PBEsol calculations in VASP 6.6.1 are run on 15 crystals of 5 elements, one at a time, until one shows a volume per atom of 22.40 Å³ within 1.00 Å³. The mean atomic mass of each candidate is already known:

| candidate | structure | mean atomic mass (u) |
|---|---|---|
| Cd2SiGeAs2P2 | P1 | 67 |
| La2Y2Sc3AlO12 | P-4 | 40 |
| Zr2HfTiNb2N6 | Amm2 | 57 |
| LiY3TeSeS3 | P-6 | 64 |
| Sc6Al4GaInN12 | P-1 | 30 |
| Cs2CdPbBr5Cl | Pmmm | 102 |
| HfTiSiGeO8 | I-4m2 | 38 |
| Al3Tl3Sb2AsP3 | P31m | 92 |
| Mn4Al8Co2CuAu | Fmmm | 51 |
| HfSiGeSnO8 | C2 | 44 |
| CsRbInAgF6 | F-43m | 56 |
| BaSrZrSnO6 | P4/nmm | 53 |
| Y2Fe2Ni6CuPt | P-6m2 | 75 |
| NaCaHfNbO6 | F-43m | 43 |
| Al4Ga4Sb6PN | I-42m | 73 |

Earlier calculations on crystals of 5 elements show mean atomic masses and volumes per atom rising mostly together: a higher mean atomic mass tends to come with a larger volume per atom. The search relies on this. The first candidate is Al4Ga4Sb6PN, with a volume per atom of 24.97 Å³. The result lies above the target. A crystal with a lower mean atomic mass comes next, Cd2SiGeAs2P2 (67 u), and gives 22.92 Å³. With this result, the crystal fits the target of 22.40 Å³, and no further candidates are needed. The search took two runs.